**How the pressure sets the lattice parameter a of ZrO2 (fluorite)**

Using LAMMPS with rigid-ion Morse, we search for the pressure at which the lattice parameter a of ZrO2 (fluorite) comes to 5.076 Å within 0.002 Å. Runs can be carried out at 0, 3, 6 and 9 GPa but not in between or beyond these settings.

The search begins at 9 GPa, with a result of 5.046 Å. It is well established that pressure usually shortens the lattice parameters. With the current value too low, the sensible next choice is 6 GPa, and it yields 5.061 Å. A straight line through the last two runs reaches the target at about 3.0 GPa. The nearest available setting is 3 GPa, which gives 5.076 Å. Since this lies within the tolerance, no further runs are needed.